To find which of 13 crystals of two elements reaches a minimum direct gap of 0.717 eV within 0.100 eV, the candidates are calculated one after another with FLEUR MaX-R8.1 at the WC level. The geometries entering these calculations stem from an earlier relaxation with rev-vdW-DF2.

For all candidates the mean atomic mass is available in advance, as the following table shows.

| candidate | structure | mean atomic mass (u) |
|---|---|---|
| BN | P6_3/mmc | 12.4 |
| GaN | P6_3/mmc | 41.9 |
| GeTe | rock salt | 100.1 |
| WS2 | P6_3/mmc | 82.7 |
| WS2 | R3m | 82.7 |
| PbO | P4/nmm | 111.6 |
| MoS2 | P6_3/mmc | 53.4 |
| BN | P-6m2 | 12.4 |
| WTe2 | P6_3/mmc | 146.3 |
| SnSe | Pnma | 98.8 |
| PbSe | Cmcm | 143.1 |
| MoSe2 | P6_3/mmc | 84.6 |
| GeTe | Pnma | 100.1 |

Earlier results for crystals of two elements show that those with a higher mean atomic mass mostly have a smaller minimum direct gap, and this trend guided the choice of candidates.

1. The first candidate is BN (P-6m2), whose minimum direct gap comes out as 4.368 eV.
2. Too high a result leads next to PbSe, whose mean atomic mass of 143.1 u is higher, and the calculation gives 0.670 eV.

The crystal thus satisfies the requirement, and the search concluded after two runs.